## Search over biaxial strain in the (0001) plane for a chosen density of Y (hcp)

At which biaxial strain in the (0001) plane does the density of Y (hcp) reach 4.38 g/cm³, within 0.01 g/cm³? I answer this with MEAM calculations in LAMMPS. The workflow only runs at a fixed set of settings, so I can choose among -1.2, 0, +1.2 and +2.4 % and no other values.

The run at 0 % comes first and gives 4.45 g/cm³. So far the result has been too high. Stretching a crystal usually lowers its density, which is why I chose +1.2 % for the next run. The result was 4.38 g/cm³. With that, the target is met and no further runs are needed.